### Identifying, among crystals that contain lutetium, a crystal of given transverse speed of sound

The aim is to identify, among 8 crystals that contain lutetium, a crystal whose transverse speed of sound is 1.48 km/s within 0.06 km/s. Candidates are calculated sequentially with PET-MAD-S 1.6, using UPET 0.3.1. The following table lists the mean atomic mass, already known, for each candidate.

| candidate | structure | mean atomic mass (u) |
|---|---|---|
| LuScF6 | P2/m | 41.74 |
| LuAlGa2S6 | R3 | 53.38 |
| LuHg | CsCl type | 187.78 |
| LuYN2 | P4/mmm | 72.97 |
| LuYMgOs | F-43m | 119.60 |
| LuAgAs4O12 | P-1 | 43.03 |
| LuSc2F9 | Cmmm | 36.32 |
| LaLuV2O8 | I-4m2 | 45.31 |

Within crystals that contain lutetium, earlier results associate a higher mean atomic mass mostly with a lower transverse speed of sound, which guides the choice.

1. Starting with LuAlGa2S6, the calculated transverse speed of sound is 2.60 km/s.
2. This is above the target, so a crystal with a higher mean atomic mass is taken next: LuYMgOs, with a mean atomic mass of 119.60 u. It gives 1.77 km/s.
3. The result is too high. The next candidate therefore has a higher mean atomic mass: LuHg, at 187.78 u, which gives 1.52 km/s.

The calculation for LuHg yields 1.52 km/s and thereby meets the target, after three runs.